Task: find which of 15 crystals of four elements has a maximum zone-centre phonon frequency without LO shift of 596 cm⁻¹, within 20 cm⁻¹. The maximum zone-centre phonon frequency without LO shift is calculated for one candidate at a time, with PET-OMat-S in UPET. Known mean atomic mass for all candidates:

```json
[
  {"candidate": "HfTi5W2C8 (C2/m)", "mean atomic mass (u)": 55.1},
  {"candidate": "Al3Ga3As2N4 (Cm)", "mean atomic mass (u)": 41.3},
  {"candidate": "BaSrZr2Se6 (P-6m2)", "mean atomic mass (u)": 88.1},
  {"candidate": "ScAl2Ga3N6 (P31m)", "mean atomic mass (u)": 32.7},
  {"candidate": "Ca2TaSbO6 (I4/m)", "mean atomic mass (u)": 47.9},
  {"candidate": "Na5YSe2S2 (P2_1)", "mean atomic mass (u)": 42.6},
  {"candidate": "FeCo2NiB4 (Amm2)", "mean atomic mass (u)": 34.5},
  {"candidate": "CoPtRu2Si8 (P2/m)", "mean atomic mass (u)": 56.7},
  {"candidate": "HfNb2WN2 (P4mm)", "mean atomic mass (u)": 96.0},
  {"candidate": "Cd3SnTe2S2 (P4/mmm)", "mean atomic mass (u)": 96.9},
  {"candidate": "ScAl3Ga2N6 (P3m1)", "mean atomic mass (u)": 29.1},
  {"candidate": "MgZn2Hg2Te5 (I-4m2)", "mean atomic mass (u)": 119.4},
  {"candidate": "Ti2W2Si3Ge (Pmm2)", "mean atomic mass (u)": 77.5},
  {"candidate": "MnFeNi3Pt3 (Pmm2)", "mean atomic mass (u)": 109.0},
  {"candidate": "LaTi2PbO6 (R32)", "mean atomic mass (u)": 53.8}
]
```

Guide for the choice: among crystals of four elements, a higher mean atomic mass has mostly come with a lower maximum zone-centre phonon frequency without LO shift in earlier results.

1. First candidate: MnFeNi3Pt3. Its maximum zone-centre phonon frequency without LO shift is 249 cm⁻¹.
2. Too low. Next is a crystal with a lower mean atomic mass: CoPtRu2Si8, at 56.7 u. It gives 369 cm⁻¹.
3. The result is below target. We move to a lower mean atomic mass and pick ScAl3Ga2N6 (29.1 u). Result: 798 cm⁻¹.
4. By a straight line through the last two results, the target lies near 42.1 u in mean atomic mass. Na5YSe2S2 is closest at 42.6 u. It gives 301 cm⁻¹.
5. Linear estimate from the last two results: mean atomic mass near 34.6 u. Closest remaining candidate: FeCo2NiB4, at 34.5 u. Result: 714 cm⁻¹.
6. Too high. Next is a crystal with a higher mean atomic mass: Al3Ga3As2N4, at 41.3 u. It gives 589 cm⁻¹.

This is the crystal that was looked for. The search ends after six runs.